### Finding the share of Rb replaced by Cs that gives Rb (bcc) the wanted density of states near the Fermi level

The goal is a density of states near the Fermi level of 0.889 states/eV per atom for Rb (bcc), within 0.010 states/eV per atom. We change the share of Rb replaced by Cs and calculate the density of states near the Fermi level with PBEsol, using GPAW 26.7.0. Pick the setting from this list: 0, 25, 50, 75 and 100 %. Other values cannot be run.

The search starts at 50 %, with a result of 1.005 states/eV per atom. Too high. With only one run, the direction is unknown. So we try 0 % next and get 0.885 states/eV per atom. This lies within the tolerance. The search took two runs.